The task is to find the strain along [010] under uniaxial stress at which B4PN3 (Pmm2) has a volume per atom of 7.47 Å³, within 0.01 Å³. The runs use GFN1-xTB in tblite. At settings other than 0, +1.2, +2.4 and +3.6 %, no runs are possible.

To begin, 0 % is tried, giving 7.31 Å³. So far the result is too low, and stretching a crystal usually gives it more volume. This points to +1.2 % as the next setting. It gives 7.37 Å³. A straight line through the last two runs reaches the target at about +3.2 %. The nearest available setting is +3.6 %, which gives 7.47 Å³. The search therefore ends here, after three runs, with a result close enough to 7.47 Å³.

Listed below, in order of execution, are the runs described so far.

```
strain (%)  volume per atom (Å³)
0                           7.31
1.2                         7.37
3.6                         7.47
```